Search among crystals of space group Cmmm that contain molybdenum for a wanted bulk modulus

Which of 9 crystals of space group Cmmm that contain molybdenum has a bulk modulus of 304.6 GPa, within 1.0 GPa? To answer this, the bulk modulus was calculated for one candidate at a time with PBEsol in Quantum ESPRESSO 7.5.

For reference, the table below lists the formation energy of all candidates, taken from earlier calculations.

```
candidate	formation energy (eV/atom)
NbWMo2	-0.0614
TiNbMo2	-0.0817
WMo	-0.0035
TaNbMo2	-0.0941
NbMo3	-0.0597
TaMo3	-0.0732
TiMo3	-0.0711
TaCo2Mo	-0.0390
VMo	-0.1023
```

The choice of candidates was guided by earlier results for crystals of space group Cmmm that contain molybdenum, in which those with a higher formation energy mostly show a higher bulk modulus.

The search opens with VMo, whose bulk modulus comes out at 241.7 GPa.

Since the value falls short, a candidate with a higher formation energy comes next. That is TaCo2Mo (-0.0390 eV/atom), which gives 264.5 GPa.

Below target. Next is WMo, chosen for its higher formation energy (-0.0035 eV/atom), with the result 304.1 GPa.

This matches 304.6 GPa within the tolerance, and the search ends with this crystal.